Search over the biaxial strain in the (001) plane for MgSe (zinc blende), target onset of strong absorption 3.822 eV, tolerance 0.006 eV. Method PBEsol, program VASP. Only the following settings are open for runs: -3, -1.5, 0, +1.5 and +3 %.

Run 1, at -3 %, gives 3.860 eV. The starting setting was the end of the available range, and its value was too high. The search can move in one direction only. Next: -1.5 %, giving 3.833 eV. Same direction, further: run at +1.5 %, giving 3.760 eV. Between -1.5 % and +1.5 %: next setting 0 %, result 3.803 eV. -1.5 % and 0 % are adjacent settings. The target 3.822 eV lies between their results, but neither is within tolerance. Closest: -1.5 %, with 3.833 eV. Linear interpolation between the two reaches the target at about -0.9 %.